## A worked search: electron affinity across films that contain chlorine

We have 13 films that contain chlorine and want one whose electron affinity is 2.041 eV, give or take 0.100 eV. The electron affinity is calculated with VASP at the PBE level, one crystal at a time. The crystal structures used here had already been relaxed with PBEsol, which is a different method. Earlier calculations provide the following values of the band gap for the candidates.

| candidate | crystal structure | film | band gap (eV) |
|---|---|---|---|
| Cd2AsCl(11-20) | R3m | 8.8 Å | 0.9 |
| Bi4PClO4(010) | C2/m | 7.7 Å | 1.0 |
| Li3Al3Cl2F10(110) | – | 9 Å, Cl at the surface | 5.4 |
| Cs2TiCl6(111) | Fm-3m | 17.6 Å | 2.3 |
| AgCl(10-10) | wurtzite | 10.9 Å | 1.6 |
| Mg3H2Cl2F2(100) | – | 7 Å, F at the surface | 4.7 |
| CsCl(110) | rock salt | 14.6 Å | 4.3 |
| CuCl(110) | zinc blende | 5.6 Å | 1.5 |
| Cd4BiPCl2(11-20) | – | 9 Å, Bi at the surface | 0.7 |
| Sb2PClO(100) | P4/nmm | 7.8 Å | 0.5 |
| ZnCl2(100) | Pna2_1 | 12.8 Å | 3.3 |
| Ca2NCl(11-20) | R-3m | 10.9 Å | 1.3 |
| Na2CdCl4(010) | Pbam | 11.8 Å | 3.9 |

In earlier results for films that contain chlorine, the band gap and the electron affinity mostly move in opposite directions, with a larger band gap going with a smaller electron affinity. This tells us which candidate to pick.

The first candidate is Bi4PClO4(010). Its electron affinity comes out as 3.427 eV.

Too high. Following the rule of thumb, we move to a larger band gap and try ZnCl2(100) (3.3 eV), which gives 3.816 eV.

For ZnCl2(100), the result moved away from the target, not towards it. The band gap clearly does not tell the whole story, so the search goes on. We are above the target, so we go to Mg3H2Cl2F2(100), whose band gap is larger at 4.7 eV. This gives 1.981 eV.

This is within the tolerance, so this crystal is the one we were looking for.